### Matching a chosen substitution energy within a set of point defects in crystals that contain hafnium

This search goes through 10 point defects in crystals that contain hafnium looking for a substitution energy of 1.49 eV within 0.20 eV. The substitution energy of each candidate comes from a separate SevenNet-0 calculation in SevenNet. For reference, the candidates and their changes in volume per atom from earlier calculations are:

| candidate | crystal structure | defect | change in volume (%) |
|---|---|---|---|
| ZrHfGe2O8 | I-4 | P-doped, cell of 24 atoms | 9.1 |
| Sc3HfN4 | Pm-3m | O-doped, cell of 32 atoms | -0.2 |
| Hf2NiPtGe2 | P-4m2 | Au-doped, cell of 24 atoms | 2.8 |
| ZrHfC2 | R-3m | B-doped, cell of 28 atoms | 0.7 |
| Zr2Hf2CN3 | R3m | S-doped, cell of 32 atoms | 2.5 |
| HfCoNiSi2 | C2/m | Ge-doped, cell of 30 atoms | 0.8 |
| HfTaC2 | P4/mmm | O-doped, cell of 32 atoms | 0.1 |
| Hf3Si2 | P4/mbm | Sn-doped, cell of 30 atoms | 1.9 |
| Hf3TiC2N2 | P4mm | Se-doped, cell of 32 atoms | 3.9 |
| Ba2ZrHfO6 | P4/mmm | F-doped, cell of 30 atoms | 0.7 |

For point defects in crystals that contain hafnium, earlier calculations suggest that change in volume per atom and substitution energy tend to rise together. The choice of the next candidate follows this trend.

For Ge-doped HfCoNiSi2, the first candidate, we get 0.74 eV. Too low, so we pick a candidate with a larger change in volume per atom. Sn-doped Hf3Si2 has 1.9 % and gives 1.39 eV. Since the value is within the tolerance, this is the crystal the search was meant to find.